This entry records the search for the thickness of a film with (100) faces at which the electron affinity of ZnCdO2 (Pmn2_1) reaches 4.77 eV, within 0.02 eV. Each run is a PBEsol calculation performed in Quantum ESPRESSO 7.5. Calculations are available only at the following settings: 5.1, 6.8, 8.5 and 10.2 Å.

The first run, at 8.5 Å, gives 5.06 eV.

This is above the target. Since a single run does not show which direction to take, a second run is made at 5.1 Å. It gives 4.78 eV.

This is close enough to the target of 4.77 eV to satisfy the tolerance. The search therefore ends, having required two runs.